Here's a search for the pressure at which NaInTe2 (I4/mcm) has a lattice parameter c of 7.18 Å (tolerance 0.01 Å). All runs are r2SCAN, done in VASP 6.6.1. Keep in mind that runs are only possible at 0, 0.5, 1 and 2 GPa, so the answer has to be one of those settings.

I started at 0 GPa and got 7.25 Å. The value so far is too high. Since pressure usually shortens the lattice parameters, the next setting to try is 0.5 GPa, which gave 7.22 Å. A straight-line fit to the last two runs points to about 1.17 GPa. The nearest setting is 1 GPa, with a result of 7.18 Å. That sits within the tolerance of the target, so no further runs are needed. Total: three runs.